This memo describes a search for the share of I replaced by Br at which RbAuI3 (C2/m) has a lattice parameter a of 13.0566 Å, within 0.0800 Å. Each run is a calculation with PBEsol in the unnamed code. The available settings are limited to 0, 66.7, 83.3 and 100 %, and no runs are possible between or beyond them.

We start at 100 %, which gives 12.7111 Å.

The starting setting sat at the edge of what is available, and the value it produced is too low. That leaves only settings on one side. Running 66.7 % next gives 12.9085 Å.

The value approached the target without reaching it, so the next run moves on to 0 %. It gives 13.3210 Å.

Between 0 % and 66.7 %, two adjacent settings, the result passes through 13.0566 Å, yet neither setting lands within the tolerance. The closest result is 12.9085 Å, from 66.7 %. A linear estimate places 13.0566 Å at roughly 43 %.